Calculations with r2SCAN+rVV10 in the unnamed code seek the pressure at which the shortest interatomic distance of CaBi2 (Cmcm) equals 3.160 Å, within 0.003 Å. Calculations are available only at -1, 0, 0.3, 0.7, 1.5, 3, 5, 7.5 and 10 GPa.

At 0 GPa, the first result is 3.151 Å. The result so far was too low. Since pressure usually brings the atoms closer together, the next run used −1 GPa. It gave 3.159 Å. This is within the tolerance, and the search ended.